### Identifying a crystal with a required formation energy among crystals that contain tungsten

Which of 17 crystals that contain tungsten has a formation energy of -0.777 eV/atom within 0.040 eV/atom? To answer this, candidates were calculated one after another using PET-OMat-S as implemented in UPET 0.3.1. The table below gives the mean nearest-neighbour distance of each candidate, taken from earlier calculations.

| candidate | structure | mean nearest-neighbour distance (Å) |
|---|---|---|
| CoIrW3Mo3 | R3 | 2.523 |
| WMo3N4 | C2/m | 2.177 |
| TiWSi4 | Amm2 | 2.544 |
| ZrWSi | P-62m | 2.642 |
| TaAlW | P-6m2 | 2.698 |
| Ti3Al6Ni2W | P2/m | 2.566 |
| WMo3 | Cmme | 2.737 |
| TiNi4W | F-43m | 2.490 |
| Hf2WMo2C5 | R-3m | 2.218 |
| Au3W5 | Im-3m | 2.786 |
| VW4Si7Ge3 | Cm | 2.596 |
| CrWB4 | P-6m2 | 1.897 |
| Ta2Nb2CrWN6 | P-6 | 2.064 |
| TaWMoN3 | R3 | 2.204 |
| TaW4 | R-3m | 2.761 |
| Ti2CuW | P4/mmm | 2.711 |
| Cr2W4CN | P-3m1 | 2.270 |

Among crystals that contain tungsten, a larger mean nearest-neighbour distance has in earlier results mostly gone with a higher formation energy. The selection of candidates was guided accordingly.

The calculation for TaWMoN3, the first candidate, gives -0.637 eV/atom. Since the result is too high, a candidate with a smaller mean nearest-neighbour distance was selected, namely Ta2Nb2CrWN6 (2.064 Å), which gives -0.769 eV/atom. The search thus ends with this crystal, whose value agrees with the target of -0.777 eV/atom within the tolerance.